Search among crystals that contain lanthanum for a target band gap

Which of 10 crystals that contain lanthanum has a band gap of 1.31 eV, within 0.10 eV? Candidates were calculated one at a time with PBEsol+DMFT in w2dynamics 1.1.5 on the bands of Quantum ESPRESSO 7.5. The structures used here came from an earlier relaxation with PBEsol. DMFT describes the paramagnet at 600 K. Known values of the mean atomic mass for the candidates were as follows:

```
candidate         structure  mean atomic mass (u)
LaRh2Ge2             I4/mmm                    98
LaCuO3     cubic perovskite                    50
LaMnPO               P4/nmm                    60
Ba2LaRuO6               R-3                    61
La2MgMnO6               R-3                    45
La2MnZnO6               R-3                    49
CaLa2MnO6               R-3                    47
La2MnCdO6               R-3                    54
La2MnCoO6               R-3                    49
LaMnGe               P4/nmm                    89
```

Previous results for crystals that contain lanthanum indicated that the band gap mostly fell as the mean atomic mass rose, those with a higher mean atomic mass having a smaller band gap. The search followed this. For CaLa2MnO6, the first candidate, the band gap came out as 2.19 eV. Too high, so the search moved to a higher mean atomic mass, choosing Ba2LaRuO6 at 61 u. It gave 1.36 eV. That result was within the tolerance, and the search among the crystals ended with this one.